The band gap of ZnS (zinc blende) as a function of share of S replaced by Se, and where it hits the target

This search concerns ZnS (zinc blende): which share of S replaced by Se gives a band gap of 3.41 eV, within 0.05 eV? Each run is an HSE06 calculation in VASP 6.6.1. All structures used here come from a prior relaxation with r2SCAN. We can only run the calculations at 0, 25, 50, 75 and 100 %.

We start at 75 % and get 2.60 eV. That is too low. One run does not show which way to go, so a second run follows at 25 %. It gives 3.04 eV.

We keep going in the same direction, to 0 %, since the last step did not go far enough. The result is 3.39 eV. The value lies within the tolerance of the target, so no further runs are needed.